A crystal with a set electron affinity, chosen from films with (110) faces

The task is to find, among 11 films with (110) faces, a crystal whose electron affinity lies within 0.10 eV of 4.31 eV. Candidates are calculated one after the other with HSEsol in VASP 6.6.1. The calculations start from structures that had been relaxed beforehand with PBE.

The table below collects the band gap of the candidates, as found in earlier calculations.

| candidate | crystal structure | film | band gap (eV) |
|---|---|---|---|
| InN(110) | zinc blende | 5.4 Å | 1.3 |
| SnS(110) | Pnma | 5.7 Å | 1.4 |
| Zr2Sn3O10(110) | – | 7 Å, Zr at the surface | 3.3 |
| Ge6P2N4O3(110) | – | 9 Å, P at the surface | 1.2 |
| SiGe(110) | zinc blende | 7.9 Å, H-capped | 1.8 |
| CdSe(110) | zinc blende | 8.8 Å | 2.2 |
| ZnTe(110) | zinc blende | 8.7 Å | 2.5 |
| NaAgO(110) | half-Heusler | 4.0 Å | 2.0 |
| Hf2Sn3O10(110) | – | 7 Å, Hf at the surface | 3.1 |
| NaLaO2(110) | I4_1/amd | 6.8 Å | 3.2 |
| CsI(110) | – | 11 Å, Cs at the surface | 4.4 |

Since earlier results for films with (110) faces show that those with a larger band gap mostly have a smaller electron affinity, the band gap of each candidate offered a guide to where its electron affinity would lie.

1. The first result is that of Ge6P2N4O3(110): 4.91 eV.
2. This is above the target, and SiGe(110) is chosen next for its larger band gap of 1.8 eV. It yields 3.20 eV.
3. A straight line through the last two results puts the target at a band gap of about 1.4 eV. Of the candidates left, SnS(110) comes nearest (1.4 eV), and it gives 4.34 eV.

The crystal therefore meets the condition, and no further candidates need to be checked.